Searching crystals of space group P3m1 that contain sulfur for a target density of states near the Fermi level

Using VASP with PBE, we calculate the density of states near the Fermi level of 10 crystals of space group P3m1 that contain sulfur one at a time, until one reaches 0.338 states/eV per atom within 0.020 states/eV per atom. Geometries were relaxed with PBE+D3(BJ) before the runs reported here.

Known values of mean atomic mass for all candidates:

| candidate | mean atomic mass (u) |
|---|---|
| VReSeS3 | 68.7 |
| VWSeS3 | 68.3 |
| PtReSe2S2 | 100.6 |
| ReWSe2S2 | 98.7 |
| VSnSeS3 | 57.5 |
| ReMoSe2S2 | 84.0 |
| TaReSe2S2 | 98.2 |
| NbMoSeS3 | 60.7 |
| ReMoSeS3 | 76.2 |
| VMoSeS3 | 53.7 |

Among crystals of space group P3m1 that contain sulfur, a higher mean atomic mass has mostly gone with a higher density of states near the Fermi level in earlier results, and the search uses this as a guide.

A first run on NbMoSeS3 yields 0.454 states/eV per atom.

With the result too high, we turn to VMoSeS3, which has a lower mean atomic mass (53.7 u). Result: 0.336 states/eV per atom.

This crystal is the one sought, so the search ends after two runs.